This search looks through 12 crystals that contain scandium for a minimum direct gap of 0.80 eV, within 0.10 eV. I ran PBE+D3(BJ) calculations in VASP for one candidate after another.

I start from the volume per atom of the candidates, which earlier calculations have already determined. The values are listed below.

```
candidate           volume per atom (Å³)
LuScI2O2 (P4mm)                   21.319
LuScBr2O2 (P4mm)                  18.559
Sc4Te5Se (Cm)                     26.692
ScNbBr2N2 (Pmm2)                  19.860
ScB5N6 (P-62m)                     9.392
Sc2Se3 (R-3m)                     23.279
ScAl2BN4 (Cm)                      9.072
ScHS2 (Cmc2_1)                    18.885
ScBiTe2S (R3m)                    27.457
ScBiSb2Te3Se3 (Pm)                28.758
ScAlO3 (P3m1)                     11.146
Sc2CO5 (Imm2)                     11.595
```

Earlier results for crystals that contain scandium show that those with a larger volume per atom mostly have a smaller minimum direct gap. I use this to guide the choice.

I began with ScAl2BN4, whose minimum direct gap I calculated as 2.06 eV.

To bring the value down, I picked LuScBr2O2, with a larger volume per atom (18.559 Å³), and got 3.82 eV.

For LuScBr2O2 the value moved the wrong way, so the volume per atom is only a rough guide. The search continued. To bring the value down, I picked ScBiSb2Te3Se3, with a larger volume per atom (28.758 Å³), and got 0.79 eV.

This crystal is the one I was looking for.